We calculate the density of ZnGeN2 (R3m) with vdW-DF-cx in SIESTA 5.4.2 at several values of the pressure until it equals 6.176 g/cm³ within 0.020 g/cm³. Only the settings 0, 5, 10 and 15 GPa are available for runs.

First, at 0 GPa, the result is 5.835 g/cm³. Because pressure raises the density, a value that is too low calls for 5 GPa. Result: 6.016 g/cm³.

A linear estimate puts the target at about 9.4 GPa, so 10 GPa is next and gives 6.177 g/cm³. The result is close enough to 6.176 g/cm³, so the search is complete after three runs.